Calculations with SevenNet-0 in SevenNet were made, one candidate at a time, to find which of 12 crystals that contain aluminium reached a mean nearest-neighbour distance of 2.21 Å, within 0.04 Å. Each candidate's mean atomic mass was available in advance and is shown in the table below.

```
candidate,structure,mean atomic mass (u)
AlGaCdS4,P2,48
AlIn3N4,Pm,53
LiAlO2,P4_12_12,16
LaSc2AlO6,P4/mmm,35
TiAl2Ni,I4/mmm,40
AlGaIn2S6,P-6m2,52
Al5Ga,C2/m,34
AlGaB2N4,P3m1,22
BaTiAl2O6,P4/mmm,34
Li2AlGaO4,C2/m,22
AlB3As2N2,P3m1,30
ScAlCdAg,F-43m,73
```

Earlier results for crystals that contain aluminium showed that those with a higher mean atomic mass mostly had a larger mean nearest-neighbour distance, and this guided the choice of candidates.

First, Li2AlGaO4 was calculated, with a result of 2.00 Å.

This was too low, so a crystal with a higher mean atomic mass was tried next: AlB3As2N2, with a mean atomic mass of 30 u. It gave 1.83 Å.

The calculation for AlB3As2N2 did not follow the rule of thumb and led away from the target, so the mean atomic mass was not the only factor. Further candidates were then tried. To bring the value up, the search moved to a higher mean atomic mass: AlGaCdS4, with 48 u, gave 2.33 Å.

A linear estimate from the last two results put the target near a mean atomic mass of 44 u. The closest remaining candidate was TiAl2Ni (40 u), which gave 2.64 Å.

For TiAl2Ni the result went the wrong way, which showed that the mean atomic mass alone did not determine the outcome. The search was nevertheless continued. Since the result was too high, the next candidate was chosen with a lower mean atomic mass. This was BaTiAl2O6 (34 u), which gave 2.00 Å.

A straight line through the last two results gave about 36 u for the mean atomic mass at the target. The candidate left closest to this was LaSc2AlO6, at 35 u, and it gave 2.19 Å.

It was thus the crystal the search had aimed at, and no further candidates were examined.